The question is at which biaxial strain in the (10-10) plane the mean nearest-neighbour distance of GaInAs2 (P3m1) reaches 2.5326 Å, within 0.0010 Å. I answered it with calculations using PET-MAD-S 1.6 in UPET 0.3.1. Keep in mind that calculations could only be done for 0, +0.8, +1.6 and +2.4 %.

I began at 0 % and got 2.5233 Å.

Here the physics helps: stretching a crystal usually moves its atoms apart. With the current value too low, the search moves to +1.6 %, giving 2.5429 Å.

The last two results, joined by a straight line, hit the target at roughly +0.76 %. So next is +0.8 %, giving 2.5333 Å.

So +0.8 % does it, giving 2.5333 Å, within range of 2.5326 Å, after three runs.

The full list of runs, kept in the order they were carried out, is below.

| strain (%) | mean nearest-neighbour distance (Å) |
|---|---|
| 0 | 2.5233 |
| 1.6 | 2.5429 |
| 0.8 | 2.5333 |